### The biaxial strain in its plane at which BiSb3Te4Se2 (single layer) reaches the wanted ionisation energy

I looked for the biaxial strain in its plane at which BiSb3Te4Se2 (single layer) has an ionisation energy of 5.403 eV, within 0.006 eV. The runs used HSE06@PBE in GPAW 26.7.0. I didn't relax the structures with the method used here. They had been relaxed with PBE beforehand. We can only run it at -0.5, 0, +0.5 and +1 %.

At -0.5 %, the result was 5.244 eV. The first run used a setting at one end of the range, and its value was too low. So only settings on one side are left. Next I tried 0 %. It gives 5.326 eV. A linear estimate from the last two runs puts the target near +0.47 %. I used +0.5 %, the closest setting available. The result was 5.389 eV. The step helped but fell short. So I went further, to +1 %. That gave 5.419 eV. I could not reach 5.403 eV. The neighbouring settings +0.5 % and +1 % bracket it, but both results are outside the tolerance. +0.5 % is closest, with 5.389 eV. A straight line between them crosses the target near +0.73 %.